**Search over strain along [100] under uniaxial stress for a target minimum direct gap in InAlN2 (P-4m2)**

Calculations with PBEsol in the unnamed plane-wave code were run to find the strain along [100] under uniaxial stress that brought the minimum direct gap of InAlN2 (P-4m2) to 1.063 eV within 0.007 eV. No runs could be made outside the settings 0, +1, +2 and +3 %.

At 0 %, the initial run yielded 1.112 eV. Since the first run was already at the limit of the range and gave too high a value, the remaining settings all lay in one direction. +1 % was selected next. Result: 1.077 eV.

Moving further in the same direction, a run at +2 % yielded 1.042 eV. The search ended without a match. +1 % and +2 % were adjacent settings whose results bracketed 1.063 eV, yet both fell outside the tolerance. +1 % came closest at 1.077 eV, and a straight line between the two results reached the target at roughly +1.4 %.

A complete log of the runs, in order of execution, follows.

| strain (%) | minimum direct gap (eV) |
|---|---|
| 0 | 1.112 |
| 1 | 1.077 |
| 2 | 1.042 |